One of 13 crystals of space group P3m1 is wanted with a density of 7.6 g/cm³, within 0.2 g/cm³. Candidates are calculated one at a time with PET-MAD-S 1.6, using UPET.

Each candidate comes with a known mean atomic mass, collected in the table below.

| candidate | mean atomic mass (u) |
|---|---|
| Li2TaNbN2Cl2 | 48.33 |
| Al6SbN5 | 29.47 |
| Hg4Se3S | 133.92 |
| AlGa2Sb2P | 73.49 |
| MgCd5Se3S3 | 76.62 |
| NbW3CN3 | 87.31 |
| Al4SbAs3 | 56.81 |
| ZnCdHgS3 | 79.09 |
| Cd2TeS | 96.12 |
| VGaC2 | 36.17 |
| In3Sb2P | 103.16 |
| Si2GeC | 35.20 |
| B2SbP3 | 39.38 |

The choice is guided by a trend seen in earlier results for crystals of space group P3m1: those with a higher mean atomic mass mostly have a higher density as well.

To start with, In3Sb2P is calculated and gives 5.4 g/cm³. The result falls short, which calls for a crystal with a higher mean atomic mass. The choice falls on Hg4Se3S, at 133.92 u, and the calculation gives 7.7 g/cm³. That falls inside the tolerance, so this is the crystal the search set out to find.